Target: linear thermal expansion coefficient at 300 K of 8.5 ×10⁻⁶/K (tolerance 0.4 ×10⁻⁶/K). Candidates: 15 crystals of space group P4/mmm. Method: PET-OMAD-S, UPET 0.3.1, one candidate per run.

Values of the shear modulus, known from earlier calculations, are:

```
candidate,shear modulus (GPa)
SrPbF4,25
Al2NiOs,110
MnFe,155
Cd3SnSe4,27
K2HCl,10
Al2Mo,54
SrCaS2,36
Sr2SeS,29
ScAlIn2,35
CuPt,63
GaAlN2,171
MgCdO2,70
Ca2SeS,36
Ba2SeS,22
LaPbS2,19
```

In earlier results for crystals of space group P4/mmm, shear modulus and linear thermal expansion coefficient at 300 K mostly move in opposite directions: a higher shear modulus means a smaller linear thermal expansion coefficient at 300 K. This informs which candidate is tried.

1. The search starts with LaPbS2, which gives 17.1 ×10⁻⁶/K.
2. The result exceeds the target. The next choice, Al2NiOs, has a higher shear modulus of 110 GPa and gives 8.7 ×10⁻⁶/K.

This crystal is the one that was looked for.